Crystals that contain scandium: selection by entropy at 298 K

This report covers a search among 11 crystals that contain scandium for an entropy at 298 K of 9 J/(K·mol of atoms) within 1 J/(K·mol of atoms). Each candidate is calculated separately with PBEsol in VASP 6.6.1. For each candidate, the mean nearest-neighbour distance from earlier calculations is as follows.

```
candidate,structure,mean nearest-neighbour distance (Å)
ScHfB4,Pmmm,2.0360
NaScS2,R-3m,2.6419
Sc4NiPd3Sb4,P-43m,2.6631
Sc2ZnCd,Heusler,2.9456
ScInAg2,Heusler,2.8920
Sc2AlIn5,I4/mmm,3.1047
ScAuSi,half-Heusler,2.6492
ScB3N4,P-43m,1.6885
MgSc3B8,P6/mmm,2.0315
LiScAl6,Fm-3m,2.8611
ScAlIn2N4,Cmmm,2.1836
```

Earlier results for crystals that contain scandium show that those with a larger mean nearest-neighbour distance mostly have a higher entropy at 298 K. This guides the choice of candidates.

1. Run 1: LiScAl6, 24 J/(K·mol of atoms).
2. Above target. The next candidate, ScHfB4, has a smaller mean nearest-neighbour distance of 2.0360 Å and returns 12 J/(K·mol of atoms).
3. The last two results, joined by a straight line, point to a mean nearest-neighbour distance of roughly 1.8297 Å. Next: ScB3N4 (1.6885 Å), result 9 J/(K·mol of atoms).

The value agrees with 9 J/(K·mol of atoms) within tolerance, which identifies this crystal as the one being searched for.